I search 12 crystals of three elements for an effective electron mass of 0.155 mₑ, allowing 0.010 mₑ. One candidate at a time, I compute the effective electron mass with revPBE+D3(BJ) in CP2K.

The table below shows the minimum direct gap for every candidate, taken from earlier calculations.

| candidate | structure | minimum direct gap (eV) |
|---|---|---|
| CaSeO4 | F-43m | 2.790 |
| Zn3CdF8 | C2/m | 3.179 |
| Mg3CdF8 | C2/m | 5.175 |
| CsAuI3 | I4/mmm | 0.444 |
| Ga4InP5 | I-4m2 | 1.508 |
| Bi2Te2S | R3m | 0.521 |
| ZnCdTe2 | R3m | 0.838 |
| TlSbI4 | Cmmm | 0.726 |
| AlInO3 | R32 | 2.689 |
| Al2AsP | R3m | 2.308 |
| Cd5TeSe4 | I-4m2 | 0.584 |
| Al3Ga2As5 | I-4m2 | 1.327 |

Earlier results for crystals of three elements show that those with a larger minimum direct gap mostly have a larger effective electron mass. I use this to choose the next candidate.

My first choice is Cd5TeSe4, which gives 0.063 mₑ. The value is too low, so the next candidate is Al3Ga2As5, with a larger minimum direct gap of 1.327 eV. It yields 0.120 mₑ. Linear estimate: a minimum direct gap of about 1.783 eV. Among the remaining crystals Ga4InP5 is closest, with 1.508 eV, and I find 0.147 mₑ. With this I have found the crystal for the target of 0.155 mₑ after three runs.